## Finding a target density among crystals that contain oxygen

This search goes through 11 crystals that contain oxygen to find a density of 8.6 g/cm³, within 0.2 g/cm³. We calculate the density with PBEsol in VASP for one crystal at a time. The following table shows the mean atomic mass, known in advance for every candidate.

| candidate | structure | mean atomic mass (u) |
|---|---|---|
| Zr2HfTiO8 | Imm2 | 44.73 |
| SrAl2B2O7 | R32 | 22.93 |
| NaSrHfNbO6 | F-43m | 47.80 |
| ScPb2SbO6 | Fm-3m | 67.71 |
| CuCNO | R3m | 26.39 |
| SnO2 | I4_1/amd | 50.24 |
| SrFePbBiO6 | F-43m | 65.56 |
| Li2SiPbO4 | P3_121 | 39.15 |
| La2NiSiO6 | P4/mmm | 46.06 |
| Ti3NbO8 | P6_3mc | 30.37 |
| KScNb2O6 | P4/mmm | 36.59 |

To choose among the candidates, the search uses what earlier results show for crystals that contain oxygen, namely that a higher mean atomic mass mostly comes with a higher density. Starting with CuCNO, we find a density of 3.7 g/cm³. A higher mean atomic mass should raise the value, so we try ScPb2SbO6 (67.71 u) and find 8.5 g/cm³. This crystal is therefore the one the search looks for.